**Finding the pressure at which Si2GeN4 (R3m) reaches a target minimum direct gap**

We determine at what pressure the minimum direct gap of Si2GeN4 (R3m) comes to 2.812 eV within a tolerance of 0.010 eV. The calculations are carried out with PBEsol in VASP. Runs are available at 0, 4, 8 and 16 GPa and at no other setting.

At 0 GPa, the starting point of the search, the result is 2.586 eV.

The extreme setting used in the first run produced a value that was too low, which leaves only one side of the range open. The run with 8 GPa follows and gives 2.707 eV.

Fitting a straight line to the last two results suggests a setting of about 14.9 GPa. The run at 16 GPa, which is closest to this estimate, gives 2.818 eV.

The target of 2.812 eV is thus met within the tolerance, which concludes the search.